Which biaxial strain in the (001) plane brings the mean nearest-neighbour distance of Zr2BrN2Cl (Pmm2) to 2.3305 Å, within 0.0010 Å? Calculations with PBE+D3(BJ), done in VASP 6.6.1, settle this. Runs are possible only at -0.8, 0, +0.8 and +1.6 %.

At 0 %, the first run gives 2.3208 Å. The value so far is too low. Since stretching a crystal usually moves its atoms apart, the next setting is +0.8 %. It gives 2.3299 Å. This is within the tolerance. The search ends.